The aim is to locate the strain along [100] under uniaxial stress for which Sn4SeS7 (Pm) has a minimum direct gap of 0.963 eV, accurate to 0.010 eV, and VASP calculations at the r2SCAN+rVV10 level serve this purpose. All crystals were first relaxed at the PBE+D3(BJ) level, and these structures were then used throughout. It should be kept in mind that the available settings are limited to -3, -1.5, 0, +1.5 and +3 %.

The first run, at 0 %, gives 1.141 eV.

This value is too high, and since a single run cannot show which direction to take, a second run is made at +3 %, giving 1.242 eV.

Reversing direction after a step the wrong way, the search continues at -3 % and obtains 0.956 eV.

As this result falls within the tolerance around the target of 0.963 eV, the search stopped at this point.

An interpolation between the runs places the exact value of 0.963 eV at about -2.89 %.

All of the runs mentioned in this section appear in the table below, listed in the order they were performed.

```
strain (%)  minimum direct gap (eV)
0                             1.141
3                             1.242
-3                            0.956
```